# The biaxial strain in the (0001) plane needed for a given volume per atom of GaP (wurtzite)

Here I looked for the biaxial strain in the (0001) plane that gives GaP (wurtzite) a volume per atom of 19.87 Å³, allowing a deviation of 0.02 Å³. All runs used PBE+D4 in VASP. Since the calculations can only be done at -1.5, -1, -0.5 and 0 %, the question really comes down to which of these settings gets closest.

At −1 %, the starting point, the result is 19.70 Å³. The current result is too low, and stretching a crystal usually gives it more volume. Putting those two together, the next setting to try was 0 %. It gave 20.02 Å³. If the value changed linearly, the target would be reached near −0.47 %. So the next run is at −0.5 %, the nearest setting available, giving 19.86 Å³. That is close enough to 19.87 Å³, so no further runs were needed.